At which biaxial strain in the (0001) plane does the volume per atom of HfAl2 (P6_3/mmc) come to 17.35 Å³, within 0.04 Å³? This is determined below with PBE in CP2K 2026.2. The settings considered here are restricted to -1.6, -0.8, 0, +0.8 and +1.6 %.

A first calculation at +1.6 % gives 17.67 Å³. It is known that stretching a crystal usually gives it more volume. With the current value too high, the calculation was therefore repeated at 0 %, which yielded 17.26 Å³. Since the target is bracketed by the runs at 0 % and +1.6 %, an intermediate setting, +0.8 %, is chosen. It yields 17.47 Å³. The search therefore ends without a suitable setting. Although 17.35 Å³ is bracketed by the results for 0 % and +0.8 %, neither is close enough. 0 % comes nearest, giving 17.26 Å³. By linear interpolation, the target would be reached at about +0.34 %.